This search goes through 11 crystals of three elements to find one with a maximum zone-centre phonon frequency without LO shift of 204.81 cm⁻¹, within 20.00 cm⁻¹. Candidates are calculated one by one with MACE-MPA-0+D3(BJ), using MACE.

Earlier calculations give the mean nearest-neighbour distance of each candidate, as listed below.

```
candidate     structure  mean nearest-neighbour distance (Å)
TiNiSi     half-Heusler                               2.3834
CaZnO2            P-4m2                               2.0833
AlInO3              R3c                               1.9366
AlIn7N8              Cm                               2.0778
YPtBi      half-Heusler                               2.8815
LaSc2N3           P-3m1                               2.3323
InAgSe2           I-42d                               2.6197
GaInSe2           P-3m1                               2.5729
LuGa3O6              R3                               1.9643
TaAgN2             R-3m                               2.0972
Ge3As2P            C2/m                               2.4035
```

Among crystals of three elements, a larger mean nearest-neighbour distance mostly goes with a lower maximum zone-centre phonon frequency without LO shift, as earlier results show. We use this to choose among the candidates.

1. First, AlInO3 is calculated. The result is a maximum zone-centre phonon frequency without LO shift of 673.04 cm⁻¹.
2. The value exceeds the target, so a crystal with a larger mean nearest-neighbour distance comes next. For InAgSe2, with 2.6197 Å, the result is 204.22 cm⁻¹.

This result is within the tolerance, so this is the crystal being sought.